For Si3N4 (P31c), the strain normal to the plane depends on the biaxial strain in the (0001) plane. The aim is to find the setting that gives 0.3 % within a tolerance of 0.1 %, and PBEsol calculations in VASP 6.6.1 are used for this. It is assumed that runs are possible at -1, -0.5, +0.5 and +1 % and at no other settings.

A first run is made at -1 %, and a value of 0.6 % is obtained. The next setting is fixed by the observation that a crystal that is stretched in a plane usually gets thinner across it. As the present value is too high, the run is made at +0.5 %. It gives -0.3 %. From a linear estimate based on the last two results, the target should be reached near -0.50 %. The run is therefore made at -0.5 %, the closest setting available, and 0.3 % is obtained. This is within the tolerance, and the search is ended.